### Target maximum zone-centre phonon frequency without LO shift within crystals of space group Pmm2

This search goes through 12 crystals of space group Pmm2, one at a time, until one shows a maximum zone-centre phonon frequency without LO shift of 307.7 cm⁻¹ within 20.0 cm⁻¹. Method: MACE-MPA-0 in MACE 0.3.16.

From earlier calculations, mean nearest-neighbour distance for each candidate is as follows.

```json
[
  {"candidate": "Ca2TiRuO6", "mean nearest-neighbour distance (Å)": 2.03},
  {"candidate": "Na2HgGeO4", "mean nearest-neighbour distance (Å)": 2.13},
  {"candidate": "Zr2TiWSi4", "mean nearest-neighbour distance (Å)": 2.60},
  {"candidate": "MnCoPt6", "mean nearest-neighbour distance (Å)": 2.72},
  {"candidate": "Co6NiPd", "mean nearest-neighbour distance (Å)": 2.47},
  {"candidate": "Sr2ZrNbO6", "mean nearest-neighbour distance (Å)": 2.19},
  {"candidate": "FeNi6Pt", "mean nearest-neighbour distance (Å)": 2.51},
  {"candidate": "Ag5PdSn2", "mean nearest-neighbour distance (Å)": 2.89},
  {"candidate": "BaCaNb2O6", "mean nearest-neighbour distance (Å)": 2.16},
  {"candidate": "Ta2WSi4Ge", "mean nearest-neighbour distance (Å)": 2.59},
  {"candidate": "NaLaTi2O6", "mean nearest-neighbour distance (Å)": 2.07},
  {"candidate": "VGe2Sn", "mean nearest-neighbour distance (Å)": 2.59}
]
```

Earlier results for crystals of space group Pmm2 show that those with a larger mean nearest-neighbour distance mostly have a lower maximum zone-centre phonon frequency without LO shift. This guides the choice.

The first candidate is MnCoPt6. Its maximum zone-centre phonon frequency without LO shift comes out as 188.3 cm⁻¹.

That is below the target, so the next candidate should have a smaller mean nearest-neighbour distance: Ta2WSi4Ge, whose mean nearest-neighbour distance is 2.59 Å. It gives 244.1 cm⁻¹.

A linear estimate from the last two results points to a mean nearest-neighbour distance near 2.44 Å. The closest remaining candidate is Co6NiPd, at 2.47 Å, which gives 280.7 cm⁻¹.

Since the value is too low, Sr2ZrNbO6 is tried next for its smaller mean nearest-neighbour distance of 2.19 Å. It gives 651.3 cm⁻¹.

Search closed without a match. The results so far and the search rule put the wanted mean nearest-neighbour distance between 2.19 Å and 2.47 Å, but no untried candidate falls in that range. Closest: Co6NiPd, at 280.7 cm⁻¹.